# Adjusting biaxial strain in the (100) plane to reach a target mean nearest-neighbour distance in Ga2WB2 (Imm2)

For Ga2WB2 (Imm2), the question is which biaxial strain in the (100) plane gives a mean nearest-neighbour distance of 2.045 Å, with a tolerance of 0.001 Å. The runs use PBE in GPAW. Calculations are available only at -2.4, -1.6, -0.8 and 0 %.

A first run at -1.6 % yields 2.042 Å. So far the value is too low. It is known that stretching a crystal usually moves its atoms apart, and this points to 0 % as the next setting. The calculation there gives 2.048 Å. The last two runs, joined by a straight line, point to about -0.80 %. The nearest setting on offer is -0.8 %. It gives 2.045 Å. The target is reached within the tolerance, and the search finishes here.